### Finding a specified maximum zone-centre phonon frequency without LO shift among crystals of space group R-3m

The question is which of 8 crystals of space group R-3m has a maximum zone-centre phonon frequency without LO shift of 269 cm⁻¹, within 20 cm⁻¹. We calculate the maximum zone-centre phonon frequency without LO shift for one candidate at a time, with PET-MAD-S 1.6 in UPET 0.3.1.

The following table gives, for each candidate, the mean nearest-neighbour distance as found in earlier calculations.

```
candidate  mean nearest-neighbour distance (Å)
Ge4SeS3                                 2.7281
Al4GaN5                                 2.0294
ZrTaSi2                                 2.5887
AlInTe2                                 2.9679
GeSn4Te5                                3.1368
PdPt4                                   2.7749
TiVSi2                                  2.4551
ZrNb4C2N3                               2.2083
```

Earlier results for crystals of space group R-3m show that those with a larger mean nearest-neighbour distance mostly have a lower maximum zone-centre phonon frequency without LO shift. This guides the choice of the next candidate.

We start with ZrTaSi2 and obtain a maximum zone-centre phonon frequency without LO shift of 375 cm⁻¹. That is too high, so a crystal with a larger mean nearest-neighbour distance is next: PdPt4, with a mean nearest-neighbour distance of 2.7749 Å. It gives 191 cm⁻¹. Joining the two latest results by a straight line, we expect the target near a mean nearest-neighbour distance of 2.6960 Å. We take Ge4SeS3, whose mean nearest-neighbour distance of 2.7281 Å is nearest, and obtain 260 cm⁻¹. This crystal is therefore the one we were looking for, and the search ends after three runs.